The aim here is to find, among 12 iodine-doped crystals, one with a substitution energy of 0.561 eV to within 0.040 eV. Each candidate gets its own PET-OMat-S+D3(BJ) calculation in UPET, one after the other. Earlier calculations already give the distance to the site's neighbours of each candidate, listed below.

| candidate | crystal structure | defect | mean distance to neighbours (Å) |
|---|---|---|---|
| Hf2TiSe3S3 | P3m1 | I-doped, cell of 36 atoms | 2.85 |
| GaIn3TeSe3 | P3m1 | I-doped, cell of 32 atoms | 2.88 |
| CdSe | rock salt | I-doped, cell of 32 atoms | 3.00 |
| Mg2TeSe | P-4m2 | I-doped, cell of 32 atoms | 2.92 |
| Al2Se3 | Cc | I-doped, cell of 30 atoms | 2.63 |
| InSe | P-6m2 | I-doped, cell of 32 atoms | 2.97 |
| BiSb3Te6 | P1 | I-doped, cell of 30 atoms | 3.32 |
| W3MoSe6S2 | P3m1 | I-doped, cell of 36 atoms | 2.76 |
| ZnHgSeS | Pmm2 | I-doped, cell of 32 atoms | 2.90 |
| MoSeS | Pm | I-doped, cell of 24 atoms | 2.73 |
| Mg2Zn2HgSe5 | I-4m2 | I-doped, cell of 50 atoms | 2.89 |
| ZrHfS4 | P-3m1 | I-doped, cell of 24 atoms | 2.93 |

Earlier results for iodine-doped crystals show that those with a larger distance to the site's neighbours mostly have a lower substitution energy. We use this to guide the choice. Starting with I-doped Mg2TeSe, we get a substitution energy of 0.311 eV. That is too low, so we moved to a crystal with a smaller distance to the site's neighbours: I-doped Hf2TiSe3S3, at 2.85 Å. It gives −0.273 eV. The result for I-doped Hf2TiSe3S3 moved away from the target, against the rule of thumb, so the distance to the site's neighbours is not all that matters. We carry on with the search. To bring the value up to the target, we chose a crystal with a smaller distance to the site's neighbours, namely I-doped Al2Se3 at 2.63 Å. The result is 0.537 eV. That matches the target of 0.561 eV, so this crystal is our answer and the search is done.